# Solving for biaxial strain in the (001) plane: the maximum zone-centre phonon frequency without LO shift of Ba2ZrTiO6 (Fm-3m)

Which biaxial strain in the (001) plane yields a maximum zone-centre phonon frequency without LO shift of 731.29 cm⁻¹ (within 3.00 cm⁻¹) for Ba2ZrTiO6 (Fm-3m)? We answer with PET-OMat-S calculations in UPET. Runs are possible at -2, -1, 0, +1 and +2 %, and at no other setting.

A first run at 0 % returns 744.05 cm⁻¹. This exceeds the target, and one point cannot tell the direction. A second run at −1 % gives 761.21 cm⁻¹. A straight line through the last two runs reaches the target at about +0.7 %. The nearest available setting, +1 %, gives 731.03 cm⁻¹. We accept this result, since it falls within the tolerance around the target 731.29 cm⁻¹. The search ends after three runs.